Selecting from crystals of two elements by density

This search covers 15 crystals of two elements, and the aim is a density of 7.32 g/cm³ within 0.40 g/cm³. Candidates are calculated one by one with BLYP in the unnamed plane-wave code.

Each candidate's mean atomic mass, known beforehand, appears in the table below.

```json
[
  {"candidate": "CuS (rock salt)", "mean atomic mass (u)": 47.80},
  {"candidate": "HfPd (CsCl type)", "mean atomic mass (u)": 142.46},
  {"candidate": "YRh (CsCl type)", "mean atomic mass (u)": 95.91},
  {"candidate": "CaS (rock salt)", "mean atomic mass (u)": 36.07},
  {"candidate": "GaAs (zinc blende)", "mean atomic mass (u)": 72.32},
  {"candidate": "TaC (rock salt)", "mean atomic mass (u)": 96.48},
  {"candidate": "BeNi (CsCl type)", "mean atomic mass (u)": 33.85},
  {"candidate": "TiPd (CsCl type)", "mean atomic mass (u)": 77.14},
  {"candidate": "CoO (rock salt)", "mean atomic mass (u)": 37.47},
  {"candidate": "HfN (zinc blende)", "mean atomic mass (u)": 96.25},
  {"candidate": "VO2 (rutile)", "mean atomic mass (u)": 27.65},
  {"candidate": "KBr (CsCl type)", "mean atomic mass (u)": 59.50},
  {"candidate": "SiC (P6_3mc)", "mean atomic mass (u)": 20.05},
  {"candidate": "GaSb (zinc blende)", "mean atomic mass (u)": 95.74},
  {"candidate": "GaAs (Pmmm)", "mean atomic mass (u)": 72.32}
]
```

Among crystals of two elements, a higher mean atomic mass has mostly gone with a higher density in earlier results. The choice of candidates follows this trend. Starting with CaS, the calculation gives 2.48 g/cm³. Since the result is below the target, the next candidate has a higher mean atomic mass. The choice is TiPd (77.14 u), which gives 7.67 g/cm³. That value lies close enough to 7.32 g/cm³, and this crystal ends the search after two runs.